We search 15 crystals of space group P3m1 for a density of 9.75 g/cm³, allowing 0.20 g/cm³. One candidate at a time is calculated with PET-OMat-S in UPET.

Each candidate comes with its mean atomic mass, which is already known:

| candidate | mean atomic mass (u) |
|---|---|
| Si5Sn3C4 | 45 |
| Ni2Cu3Ag4Sn3 | 91 |
| Ta2V3CN4 | 58 |
| Al6CoNiCu2 | 41 |
| Y3Al2GaN6 | 40 |
| Cr2WMoN4 | 55 |
| Li4Se3S | 37 |
| Al2Ga6AsP7 | 48 |
| TiMoSiC3 | 35 |
| NaLiTaO2 | 49 |
| NbSnPbC | 108 |
| In3Bi2P | 132 |
| HfWN2 | 98 |
| AlInAsP | 62 |
| InNiAgPd | 97 |

For crystals of space group P3m1, earlier results link mean atomic mass and density: where the mean atomic mass is higher, the density is mostly higher. This trend guides the choice.

First comes Y3Al2GaN6, whose density is 4.48 g/cm³.

Too low, so we move to a higher mean atomic mass. For InNiAgPd, with 97 u, the result is 9.63 g/cm³.

The match is within the tolerance, so the search over crystals is complete.